**Locating the biaxial strain in the (11-20) plane at which SiGe3 (P-3m1) attains a prescribed mean nearest-neighbour distance**

Calculations with PET-OMAD-S in UPET 0.3.1 are used to determine the biaxial strain in the (11-20) plane at which SiGe3 (P-3m1) attains a mean nearest-neighbour distance of 2.435 Å, to within 0.002 Å. The search is confined to the settings -1, 0, +1 and +2 %, since these are the only ones at which a run can be made.

A first calculation at 0 % yields 2.415 Å. It is known that stretching a crystal usually moves its atoms apart. With the current value too low, this fixes the side on which the search must continue, and the run with +1 % returned 2.425 Å.

Drawing a straight line through the last two points, one expects the target near +2.0 %. The run at +2 %, the nearest setting to this, yields 2.435 Å. That is close enough to 2.435 Å, so no further run is needed.